# Finding the biaxial strain in the (111) plane that gives Cr3Si (Pm-3n) a set volume per atom

At which biaxial strain in the (111) plane does the volume per atom of Cr3Si (Pm-3n) come to 10.971 Å³, within 0.030 Å³? We find out with PBE in GPAW. Our data set gives results at -3.6, -2.4, -1.2 and 0 % only.

At −2.4 % the calculation gives 11.157 Å³.

Here stretching a crystal usually gives it more volume. Our result is too high, so −3.6 % is the sensible next step. It yields 10.986 Å³. That is close enough to 10.971 Å³, and we stop here after two runs.